The question addressed here is what biaxial strain in the (100) plane gives AlGaIn3Sb5 (Cm) a strain normal to the plane of -2.166 %, to within 0.200 %. Each step is a calculation with PET-OMat-S+D3(BJ), carried out in UPET. The available settings are limited to -3, -1.5, +1.5 and +3 %.

A first calculation at -3 % returns 2.478 %. The value so far is too high. Since a crystal that is stretched in a plane usually gets thinner across it, the next run used -1.5 %, which gave 1.191 %. Drawing a straight line through the last two results puts the target near +2.4 %. At +3 %, the nearest setting available, the value is -2.182 %. That lies close enough to -2.166 %, and the search stops after three runs.